Goal: a lattice parameter b of 6.467 Å (within 0.002 Å) for Hf2TeSe2S (single layer), to be reached by adjusting the share of Hf replaced by Zr. All runs used PBEsol in GPAW. The runs were limited to 0, 25, 50, 75 and 100 %. No other settings were possible.

Started at 100 %. Result: 6.483 Å. The first run had used a setting at one end of the range, and its result was too high. Only settings on one side were left, so 50 % came next. It gave 6.473 Å. The last two results, joined by a straight line, put the target near 20 %. The next run was at 25 %, the closest available, and gave 6.462 Å. The search ended without a match. The target, 6.467 Å, lay between the results for 25 % and 50 %, two neighbouring settings, yet both missed it by more than the tolerance. 25 % came closest at 6.462 Å. Linear interpolation put the target at roughly 36 %.